**Search over biaxial strain in the (0001) plane for a prescribed in-plane stress of GaIn3Se2S2 (P3m1)**

This section describes a search for the biaxial strain in the (0001) plane that brings the in-plane stress of GaIn3Se2S2 (P3m1) to -1.56 GPa, within 0.30 GPa. All runs use PBE+D3(BJ) in VASP 6.6.1. Calculations are available only at the following settings: -3, -1.5, +1.5 and +3 %.

Starting at -3 %, the value obtained is -3.05 GPa. The present value is too low. As more stretching needs more tensile stress, the appropriate next setting is -1.5 %. The calculation at this setting gives -1.43 GPa.

This result is within the tolerance, and the search ends after two runs. By interpolation between the runs, exactly -1.56 GPa corresponds to a setting of approximately -1.62 %.